At which thickness of a film with (11-20) faces does the density of states near the Fermi level of NbMoN2 (P-6m2) reach 0.676 states/eV per atom, within 0.010 states/eV per atom? Calculations with PBEsol in VASP answer this. Sampling is restricted to 4.4, 5.9, 7.3 and 8.8 Å, with nothing in between.

First run: 8.8 Å, giving 0.400 states/eV per atom. A first run at the outermost setting fell short, giving a value that was too low. Settings on the opposite side are all that remain. At 7.3 Å, the result is 0.416 states/eV per atom. Since the last step fell short, the next run goes further, to 5.9 Å, and gives 0.455 states/eV per atom. Not yet far enough. At 4.4 Å, further along, the value is 0.681 states/eV per atom. This falls within the tolerance, so the search for 0.676 states/eV per atom ends with four runs.